We search 9 antimony-doped crystals for a substitution energy of 1.2 eV, within 0.1 eV. Each candidate needs its own calculation. These use SevenNet-l3i5+D3(BJ) in SevenNet.

The table below lists the change in volume per atom of each candidate from earlier calculations.

```
candidate  crystal structure                      defect  change in volume (%)
Zn4GeSnO8              F-43m  Sb-doped, cell of 28 atoms                 5.529
TiSnSe4                 P3m1  Sb-doped, cell of 24 atoms                −0.347
SnSe2              CdI2 type  Sb-doped, cell of 27 atoms                −0.417
Mo2Se3S                 P3m1  Sb-doped, cell of 36 atoms                 1.382
FeSe2                   Pnnm  Sb-doped, cell of 24 atoms                 1.928
WMo3Se4S4                R3m  Sb-doped, cell of 24 atoms                 1.195
Li3Bi               P6_3/mmc  Sb-doped, cell of 24 atoms                −1.115
W3MoS8                  Pmm2  Sb-doped, cell of 24 atoms                 2.516
Cd2TeSe                 P3m1  Sb-doped, cell of 36 atoms                 0.306
```

Earlier data on antimony-doped crystals help here. In these, the substitution energy is mostly higher where the change in volume per atom is larger. This tells us which candidate to try. The first candidate is Sb-doped Zn4GeSnO8. Its substitution energy comes out as 1.9 eV. The last result is too high. We therefore try Sb-doped W3MoS8, whose change in volume per atom of 2.516 % is smaller. This gives 2.2 eV. With Sb-doped W3MoS8, the result moved in the wrong direction. The rule of thumb failed here. Other factors besides the change in volume per atom must matter. The search goes on. We are above the target. Next is Sb-doped Cd2TeSe, with a smaller change in volume per atom of 0.306 %. Its result is 1.2 eV. The result is close enough to the target. This crystal is the answer.